### Searching crystals of four elements for a chosen minimum direct gap

We looked among 17 crystals of four elements for one whose minimum direct gap came to 2.577 eV, within 0.100 eV, calculating one candidate after another with PBEsol in VASP 6.6.1. Below are the candidates together with their mean nearest-neighbour distance, as found in earlier calculations.

```json
[
  {"candidate": "Hf2SiGeO8", "structure": "C2", "mean nearest-neighbour distance (Å)": 1.72},
  {"candidate": "Be4PbSe4S", "structure": "Imm2", "mean nearest-neighbour distance (Å)": 2.27},
  {"candidate": "Sc3AlGaN5", "structure": "I4mm", "mean nearest-neighbour distance (Å)": 2.13},
  {"candidate": "Ba2SiGeN4", "structure": "I-4", "mean nearest-neighbour distance (Å)": 2.02},
  {"candidate": "Li8SiSnO8", "structure": "Amm2", "mean nearest-neighbour distance (Å)": 1.85},
  {"candidate": "AlGaIn2Te6", "structure": "P1", "mean nearest-neighbour distance (Å)": 2.64},
  {"candidate": "RbLaHf2S6", "structure": "P4/mmm", "mean nearest-neighbour distance (Å)": 2.64},
  {"candidate": "Mg4GeSnO8", "structure": "P3m1", "mean nearest-neighbour distance (Å)": 1.91},
  {"candidate": "NaScTi2O6", "structure": "P4/mmm", "mean nearest-neighbour distance (Å)": 2.05},
  {"candidate": "MgCd5SeS5", "structure": "Cm", "mean nearest-neighbour distance (Å)": 2.51},
  {"candidate": "CsLuSn2O6", "structure": "I-42m", "mean nearest-neighbour distance (Å)": 2.18},
  {"candidate": "Zn3CdTe3Se", "structure": "Pmm2", "mean nearest-neighbour distance (Å)": 2.56},
  {"candidate": "SrZnSi2O6", "structure": "C2/c", "mean nearest-neighbour distance (Å)": 1.75},
  {"candidate": "YBi2IO4", "structure": "P4/mmm", "mean nearest-neighbour distance (Å)": 2.42},
  {"candidate": "Sr2Hf2TeO5", "structure": "I422", "mean nearest-neighbour distance (Å)": 2.33},
  {"candidate": "ZnCd5SeS5", "structure": "P2", "mean nearest-neighbour distance (Å)": 2.45},
  {"candidate": "Cs2CuAuO2", "structure": "C2/m", "mean nearest-neighbour distance (Å)": 2.25}
]
```

Previous calculations on crystals of four elements had shown a tendency for the minimum direct gap to be smaller when the mean nearest-neighbour distance was larger. That tendency guided which candidate came next. YBi2IO4 was calculated first. Its minimum direct gap came to 1.913 eV. The result fell short, so a crystal with a smaller mean nearest-neighbour distance came next. Be4PbSe4S, at 2.27 Å, gave 0.934 eV. With Be4PbSe4S, the result drifted away from the target, showing that the mean nearest-neighbour distance was not the whole story. The search carried on. Since the value was below the target, Mg4GeSnO8 was tried next, with a smaller mean nearest-neighbour distance of 1.91 Å. The result was 2.633 eV. This was the crystal in question, since its value lay within the tolerance of the target.